**Search among crystals that contain silver for a target minimum direct gap**

A minimum direct gap of 3.24 eV, to within 0.09 eV, is the aim of a search among 10 crystals that contain silver. Candidates are calculated one at a time with HSE06 in VASP.

For each candidate, the volume per atom from earlier calculations is shown in the table.

```
candidate          volume per atom (Å³)
InCdAgSiSe4 (I-4)                  29.0
InAgO2 (R-3m)                      14.9
Ag2HgSiTe3Se (Cm)                  30.3
ScInAg2S4 (P2/m)                   23.8
CuAgHgSiSe4 (I-4)                  24.3
GaInAg2S4 (I-42m)                  23.1
AgNbO3 (P4mm)                      12.5
Li2AgPSe4 (I-42m)                  23.3
Ag3P (ReO3 type)                   27.9
AlAgO2 (P3m1)                      10.7
```

It is known from earlier results for crystals that contain silver that the minimum direct gap is mostly smaller when the volume per atom is larger. The search is directed accordingly.

For AlAgO2, taken first, the minimum direct gap is found to be 3.44 eV. This is too high, so a crystal with a larger volume per atom is taken next: AgNbO3, with 12.5 Å³. It gives 3.20 eV. With this result, the search is concluded. This crystal meets the target.